## Log: lattice parameter a of PbS (rock salt) as a function of share of Pb replaced by Mg

I want to find the share of Pb replaced by Mg at which the lattice parameter a of PbS (rock salt) reaches 5.630 Å, within 0.040 Å, using PBEsol calculations in Quantum ESPRESSO. Runs are possible at 0, 25, 50, 75 and 100 % and at no other setting.

Run 1 at 75 %: 5.429 Å. That is too low, and one run does not tell me which way to go, so I made a second run at 100 %. It gives 5.181 Å.

By a straight line through the last two results, the target lies at about 55 %. I ran the nearest setting, 50 %, and got 5.621 Å. Close enough to 5.630 Å. Search done.